This example asks at which biaxial strain in the (001) plane the volume per atom of Si2GeSn (P-4m2) equals 23.61 Å³, to within 0.06 Å³. We answer it by calculations in VASP with PBEsol. Calculations are available only at the following settings: -2, -1, 0, +1 and +2 %.

At 0 %, the first calculation gives 24.00 Å³. The value so far is too high. Since stretching a crystal usually gives it more volume, the next setting should lie on the side this indicates, so we try -1 %. It gives 23.72 Å³. The change was in the right direction but not large enough. So we move further, to -2 %, which gives 23.43 Å³. The target of 23.61 Å³ lies between the results for -2 % and -1 %, which are neighbouring settings, but neither result is within the tolerance. The closer of the two is -1 %, at 23.72 Å³. A straight line between the two results reaches the target at about -1.4 %.

All the runs discussed so far appear in the table below, listed in the order they were done.

| strain (%) | volume per atom (Å³) |
|---|---|
| 0 | 24.00 |
| -1 | 23.72 |
| -2 | 23.43 |